We want to find the share of Cl replaced by Br at which Cs2SnCl6 (Fm-3m) has an electronic permittivity of 2.98, to within 0.03. The calculations use PBEsol in VASP. In this set of calculations, runs are possible at 0, 16.7, 50 and 83.3 % and nowhere in between.

Starting at 16.7 %, we obtain 3.07.

Too high so far. A second run at 50 %, to learn the direction, gives 3.28.

Drawing a straight line through the last two results, we expect the target at about 2 %. At 0 %, the nearest setting we can use, the result is 2.98.

This lands close enough to 2.98, and we stop.